Locating a chosen Fermi velocity within crystals of two elements

To find which of 9 crystals of two elements has a Fermi velocity of 3.110 ×10⁵ m/s within 0.200 ×10⁵ m/s, I calculated the candidates one by one with PBEsol in VASP. From earlier calculations, I have the following values of volume per atom for the candidates.

| candidate | structure | volume per atom (Å³) |
|---|---|---|
| CoNi | NiAs type | 10.4 |
| ReMo2 | Fmmm | 15.1 |
| TiCo | WC type | 12.9 |
| YTe | rock salt | 28.1 |
| Fe3N | P-6m2 | 9.0 |
| HfPt | CsCl type | 17.8 |
| AgBi | NiAs type | 24.8 |
| RhRu | CsCl type | 13.8 |
| CoGe | NiAs type | 13.2 |

In earlier results for crystals of two elements, the ones whose volume per atom is larger mostly have a Fermi velocity that is higher. This trend, which I apply only within crystals of two elements, guided the choice. The Fermi velocity of CoGe, the first candidate, is 4.954 ×10⁵ m/s. The value is above the target. Moving to a smaller volume per atom, I calculated Fe3N, whose volume per atom is 9.0 Å³, and found 2.075 ×10⁵ m/s. From a linear estimate based on the last two results, the target corresponds to a volume per atom near 10.5 Å³. The closest remaining candidate is CoNi, with 10.4 Å³. Its result is 3.199 ×10⁵ m/s. The search therefore ends here, with this crystal as the one sought.